Among 13 films with (110) faces, find one with an electron affinity of 1.363 eV (tolerance 0.100 eV). Calculations: rSCAN in VASP, one candidate per run. The structures were relaxed with PBE beforehand.

Here are the candidates with their band gap, taken from earlier calculations:

| candidate | crystal structure | film | band gap (eV) |
|---|---|---|---|
| MgTe(110) | zinc blende | 16.1 Å | 2.929 |
| Ba2Te3(110) | I4_1md | 9.4 Å | 1.145 |
| AlAs(110) | – | 10 Å, As at the surface | 1.109 |
| AgGaS2(110) | I-42d | 4.1 Å | 2.759 |
| RbNaHI(110) | P4mm | 12.3 Å | 3.541 |
| C(110) | diamond | 12.6 Å, H-capped | 2.441 |
| TiSnS4(110) | Imma | 10.2 Å | 1.058 |
| CsI(110) | CsCl type | 16.5 Å | 3.944 |
| AlSb(110) | zinc blende | 11.0 Å | 0.788 |
| Al5As3P2(110) | – | 10 Å, P at the surface | 1.123 |
| PbSe(110) | rock salt | 8.8 Å | 1.396 |
| SiGe(110) | zinc blende | 21.8 Å, H-capped | 1.008 |
| TaAlO4(110) | I4_1md | 9.2 Å | 3.494 |

Going by past results for films with (110) faces, those with a larger band gap mostly show a smaller electron affinity, and the candidate is chosen accordingly.

1. First up: AgGaS2(110), giving 3.868 eV.
2. Since the value is too high, the next candidate is CsI(110), whose band gap is larger (3.944 eV). Result: 1.286 eV.

This crystal fits, so the search stops.